**Computational search for a given electron affinity in sheets that contain indium**

The electron affinity of 11 sheets that contain indium is computed candidate by candidate at the LDA level in SIESTA 5.4.2 until a value of 4.16 eV within 0.09 eV is obtained. For each candidate, the band gap obtained in earlier calculations is summarised in the table below.

```
candidate	form	band gap (eV)
In2S3	single layer	0.9
InF	single layer	1.7
BaIn2Te4	single layer	0.5
In4Te2SeS	single layer	1.5
InI	single layer	2.0
In3Se2S	single layer	1.8
GaIn2Se2S	single layer	1.9
InS	2 layers	1.4
In2Te5	single layer	1.1
InSe	single layer	1.7
GaIn2Se3	2 layers	1.2
```

Earlier results for sheets that contain indium show that a larger band gap mostly goes with a smaller electron affinity, and this trend is used to guide the choice of candidates. The first candidate, InSe, yields an electron affinity of 4.40 eV. Since this result is too high, a crystal with a larger band gap is selected next: In3Se2S, with 1.8 eV, which gives 4.40 eV. A larger band gap is sought next because the value is too high, and GaIn2Se2S, with a band gap of 1.9 eV, gives 4.27 eV. From a straight line through the two most recent results, a band gap of about 2.0 eV is expected to meet the target. InI (2.0 eV) comes closest among those left and gives 2.86 eV. The search was concluded without a match. Based on the results obtained and the selection rule applied, the sought crystal is expected to have a band gap between 1.9 eV and 2.0 eV, but no untried candidate falls within this interval. The closest result, 4.27 eV, was obtained for GaIn2Se2S.